Which of the 13 crystals of space group C2/m has a mean nearest-neighbour distance of 2.4809 Å, within 0.0300 Å? To answer this, candidates were calculated one after another with PBEsol in VASP. The mean atomic mass, which is already known for every candidate, is listed below.

```
candidate,mean atomic mass (u)
Co2NiSe4,70.35
Co3AuSn4,106.08
V2W3,130.68
CoNiB2,34.81
CrPtO2,69.77
Ba2LaNbO6,60.25
NaLiPd6,83.56
NbV3Se8,73.12
W4Mo,166.26
K2LaLuTe4,112.81
Fe5Ni2,56.66
ZrHfSi4,63.68
Ba2Cu2O3,64.25
```

In previous work on crystals of space group C2/m, crystals with a higher mean atomic mass were found for the most part to have a larger mean nearest-neighbour distance. This observation informed the order in which candidates were examined. The initial candidate was Co3AuSn4, whose mean nearest-neighbour distance came out at 2.5489 Å. With the result above the target, the search moved to NbV3Se8, whose mean atomic mass is lower at 73.12 u, and obtained 2.4701 Å. As the value lies within the tolerance, this is the crystal sought, found after two runs.